A target elastic constant C11 among crystals of space group I4/mmm

Among 12 crystals of space group I4/mmm, we search for one with an elastic constant C11 of 387.02 GPa within 10.00 GPa. Candidates are computed one by one using SevenNet-l3i5 in SevenNet 0.13.0. Previously calculated values of the volume per atom for all candidates are collected in the table that follows.

```
candidate   volume per atom (Å³)
Ni4Ru5                      12.6
ZnGa2Ir2                    16.5
CeGa2Ir2                    18.5
Ni4Ir5                      13.1
Mg4CdO5                     10.7
HfH2                         8.7
TiTa2Cr2C5                  10.1
YSc2InN4                    12.8
LaPt2Si2                    18.6
Mg5Zn2O7                     9.8
Sn                          28.1
TaGa2Ni                     15.2
```

Within crystals of space group I4/mmm, previous results link a larger volume per atom mostly to a lower elastic constant C11. The next candidate is chosen with this in mind.

For LaPt2Si2, the first candidate, the calculated elastic constant C11 is 181.60 GPa. Next is TiTa2Cr2C5, whose volume per atom of 10.1 Å³ is smaller. Its result is 470.22 GPa. Next comes Ni4Ru5, whose volume per atom of 12.6 Å³ is closest to the linear estimate of 12.6 Å³. Its result is 381.23 GPa. Since this agrees with the target of 387.02 GPa, the search ends with this crystal.